Our aim was to tune the biaxial strain in the (0001) plane until the density of TaMoS4 (P-6m2) came within 0.02 g/cm³ of 6.10 g/cm³. All runs were done in VASP with PBE+D3(BJ). The runs were limited to 0, +1.2, +2.4 and +3.6 %, so no other settings were available to us.

At +3.6 %, the result is 5.85 g/cm³. Since stretching a crystal usually lowers its density and our value was too low, it made sense to try +1.2 % next. That run gave 6.09 g/cm³. We stopped here, since this result is within the tolerance. In total the search took two runs.